# Biaxial strain in the (0001) plane as a control parameter for the minimum optical phonon frequency of Cu (hcp)

At which biaxial strain in the (0001) plane does the minimum optical phonon frequency of Cu (hcp) reach 104.12 cm⁻¹, within 0.60 cm⁻¹? This section answers the question with MEAM calculations in LAMMPS 22 Jul 2025. Calculations are available only at -1.6, -0.8, 0, +0.8 and +1.6 %.

Beginning at 0 %, the calculation returns 110.09 cm⁻¹. The value exceeds the target, but one run alone does not reveal the direction to go. A second run at -1.6 % gives 104.28 cm⁻¹. The value falls within the tolerance, which ends the search after two runs.